**Matching a wanted band gap among crystals of two elements**

Among 9 crystals of two elements, one is sought whose band gap is 2.4 eV, within 0.2 eV. Each candidate is calculated in turn, using RPBE in PySCF 2.15.1. All structures had first been relaxed with PBEsol. The candidates and their known values of mean atomic mass are shown below.

\begin{tabular}{lr}
\hline
candidate & mean atomic mass (u) \\
\hline
LiO (P6\_3/mmc) & 11.5 \\
Cu3Sn (Pmmn) & 77.3 \\
BN (zinc blende) & 12.4 \\
WMo (Cmmm) & 139.9 \\
K2Pt (antifluorite) & 91.1 \\
VB2 (P6/mmm) & 24.2 \\
Si3N4 (I-43d) & 20.0 \\
La2O3 (P-3m1) & 65.2 \\
CaTe (rock salt) & 83.8 \\
\hline
\end{tabular}

Earlier results for crystals of two elements show that those with a higher mean atomic mass mostly have a smaller band gap. This guides the choice.

The first candidate is VB2. Its band gap comes out as 0.0 eV.

Since this is too low, LiO is chosen next. Its mean atomic mass, 11.5 u, is lower. It gives 2.3 eV.

That matches the target. No further crystal needs to be checked.